**The volume per atom of AlBPN (P-6m2) as a function of strain along [11-20] under uniaxial stress**

At which strain along [11-20] under uniaxial stress does AlBPN (P-6m2) have a volume per atom of 14.698 Å³, within 0.010 Å³? Calculations with RPBE+D3 in GPAW 26.7.0 provide the answer. Runs exist for 0, +1, +2 and +3 % and for no other settings, so the question has to be answered on this grid.

We start at 0 % and obtain 14.516 Å³. Our current result is too low. We know from physics that stretching a crystal usually gives it more volume. This points to +2 % as the next setting, and the calculation gives 14.699 Å³. This meets the target. The setting sought is +2 %, with 14.699 Å³, found after two runs.